The biaxial strain in the (0001) plane that gives MnSe (NiAs type) a chosen density

This entry records a search for the biaxial strain in the (0001) plane at which MnSe (NiAs type) attains a density of 5.680 g/cm³ to within 0.020 g/cm³, using PBE in GPAW. Calculations for this entry are available only at -2, -1, 0, +1 and +2 %.

Starting at 0 %, the calculation gives 5.823 g/cm³. The value so far is too high, and since stretching a crystal usually lowers its density, the next setting to try is +1 %, which gives 5.750 g/cm³. A straight line through the last two runs reaches the target at about +2.0 %. The nearest available setting is +2 %, which gives 5.678 g/cm³. The value is close enough to the target of 5.680 g/cm³, which ends the search after three runs.

The runs described above are listed in the table below in the order in which they were made.

| strain (%) | density (g/cm³) |
|---|---|
| 0 | 5.823 |
| 1 | 5.750 |
| 2 | 5.678 |